This section determines the shear strain between [110] and [001] that brings the mean nearest-neighbour distance of CeO2 (fluorite) to 2.355 Å within 0.002 Å. The calculations use PBE in CP2K. Our calculations admit no settings other than 0, +1.5, +3 and +4.5 %.

The first run, at 0 %, gives 2.372 Å. With the first run at the outermost setting and its value too high, all remaining settings lie on a single side. The calculation therefore continues with +1.5 %, which yields 2.355 Å. This meets the target 2.355 Å within the tolerance and ends the search after two runs.